# The mean nearest-neighbour distance of Al6PN5 (P3m1) and the biaxial strain in the (0001) plane that delivers it

Calculations with PET-MAD-S 1.6, run in UPET, are used to find the biaxial strain in the (0001) plane that brings the mean nearest-neighbour distance of Al6PN5 (P3m1) to 1.922 Å, allowing 0.001 Å either way. Any answer has to come from a short list, since runs are available at -2, -1, 0, +1 and +2 % and nowhere in between.

At -1 %, the starting point, the result is 1.916 Å. So far the value is too low. Since stretching a crystal usually moves its atoms apart, the next setting to try is +1 %, which gives 1.926 Å. On a straight line through the last two points, the target falls at about +0.2 %. The closest setting we can use is 0 %, and it yields 1.922 Å. The result is within the tolerance, so the search finishes after three runs.